We seek the strain along [110] under uniaxial stress at which SiC (zinc blende) has a transverse strain of 0.400 %, to within 0.040 %. The answer comes from PBEsol calculations run in GPAW. Calculations are available only at -2.4, -1.2, +1.2 and +2.4 %.

At +2.4 %, the first calculation gives -0.392 %. So far the value is too low. The relevant fact is that a crystal that is stretched in one direction usually shrinks across it. Accordingly, -1.2 % is tried next. Its result is 0.190 %.

Drawing a straight line through the two latest points places the target near -2.5 %. The run is made at -2.4 %, the nearest available setting, and gives 0.375 %. This lies within the tolerance of the target, and the search ends.